The biaxial strain in the (110) plane at which MgZnO2 (P4/mmm) reaches a target c-axis lattice thermal conductivity at 300 K

At which biaxial strain in the (110) plane does the c-axis lattice thermal conductivity at 300 K of MgZnO2 (P4/mmm) come to 13.00 W/(m K), within 0.40 W/(m K)? We determine this with PBEsol in VASP. Only the settings 0, +0.8, +1.6 and +2.4 % are open to calculation.

At 0 %, the first run yields 17.53 W/(m K). A first result above the target at the outermost setting leaves only one direction open. The search therefore turns to +0.8 % and finds 14.28 W/(m K). The direction is right, but the step is too short. At +2.4 %, further along, the result is 10.47 W/(m K). A straight line through the two latest results crosses the target near +1.34 %. We therefore calculate at +1.6 %, the nearest setting, and get 12.31 W/(m K). No available setting meets the target. The neighbours +0.8 % and +1.6 % bracket 13.00 W/(m K), yet both miss it by more than the tolerance. +1.6 % comes closest, at 12.31 W/(m K), and linear interpolation places the target near +1.32 %.